### Screening films that contain arsenic by ionisation energy

Among 10 films that contain arsenic, I search for an ionisation energy of 5.5 eV within 0.1 eV, using PBEsol in the unnamed code for one candidate after another. Earlier calculations provide the mean nearest-neighbour distance for each candidate, as follows.

| candidate | crystal structure | film | mean nearest-neighbour distance (Å) |
|---|---|---|---|
| GaInBiAs(11-20) | R3m | 13.2 Å | 2.562 |
| MgBe2As2(11-20) | P-3m1 | 15.1 Å | 2.343 |
| In3SbAsP(100) | Imm2 | 6.5 Å | 2.627 |
| In2SbAs(110) | – | 9 Å, Sb at the surface | 2.650 |
| AlGa4As3P2(100) | I-4m2 | 3.9 Å | 2.340 |
| Ga5AsP4(11-20) | R3m | 3.9 Å | 2.299 |
| In6SbAs2P3(10-10) | P31m | 19.2 Å | 2.574 |
| AlInAsP(11-20) | R3m | 16.3 Å | 2.443 |
| Al2Ga3As5(11-20) | R3m | 6.0 Å | 2.443 |
| In3AsP2(010) | Imm2 | 12.6 Å | 2.546 |

In earlier results for films that contain arsenic, the ionisation energy mostly falls as the mean nearest-neighbour distance rises, so a larger mean nearest-neighbour distance points to a lower ionisation energy. I picked candidates on that basis. Al2Ga3As5(11-20) comes first, and its ionisation energy is 5.2 eV. To bring the value up, I pick MgBe2As2(11-20), with a smaller mean nearest-neighbour distance (2.343 Å), and get 4.4 eV. The result for MgBe2As2(11-20) moved away from the target, against the rule of thumb, so the mean nearest-neighbour distance is not all that counts. I continue the search. Since the value is below the target, I choose Ga5AsP4(11-20), whose mean nearest-neighbour distance is smaller at 2.299 Å. Its result is 5.5 eV. So this crystal is the one I was looking for, found after three runs.